# Matching a wanted band gap within a set of crystals that contain rubidium

The target is a band gap of 8.77 eV, within 0.30 eV. There are 15 crystals that contain rubidium to choose from. Each is calculated in turn with PBE0@PBE in GPAW. These calculations start from structures relaxed with a different method, PBEsol. The following table lists the candidates with their mean atomic mass, known beforehand.

```
candidate     structure  mean atomic mass (u)
RbF           rock salt                  52.2
Rb2TaNbO6            Pm                  54.1
RbLiSe           P4/nmm                  57.1
RbLiS            P4/nmm                  41.5
Rb3KI4            Pm-3m                 100.4
RbLuAsI             R3m                 115.6
Rb4HCl3          P4/mmm                  56.2
RbNaF2             R-3m                  36.6
Rb2SiF6           Fm-3m                  34.8
RbLuF4             R-3m                  56.1
Rb2SnBr6          Fm-3m                  85.5
RbLiTa2O6           R32                  55.0
RbCl          rock salt                  60.5
CsRbSn2Pb2O7         P3                  75.6
RbO            P6_3/mmc                  50.7
```

Earlier results for crystals that contain rubidium show a trend. Those with a higher mean atomic mass mostly have a smaller band gap. We use this to guide the choice.

For RbLuAsI, the first candidate, the calculated band gap is 3.41 eV. This is too low, so the next candidate has a lower mean atomic mass: RbCl, with 60.5 u. It gives 7.10 eV. Joining the last two results by a straight line points to a mean atomic mass near 35.6 u. Rb2SiF6 is nearest among those left, with 34.8 u, and gives 10.37 eV. A straight line through the last two points suggests a mean atomic mass of about 47.4 u. The candidate left that comes nearest is RbO, with 50.7 u. It gives 4.85 eV. A straight line through the last two results puts the target at a mean atomic mass of about 39.4 u. Of the candidates left, RbLiS comes nearest, with 41.5 u. It gives 4.69 eV. For RbLiS, the value moved away from the target. The rule of thumb fails here, and the mean atomic mass alone does not decide the result. The search continues. Since the value is too low, we move to a lower mean atomic mass. The candidate is RbNaF2 (36.6 u), which gives 8.75 eV. The value fits the target within the tolerance. The search ends after six runs.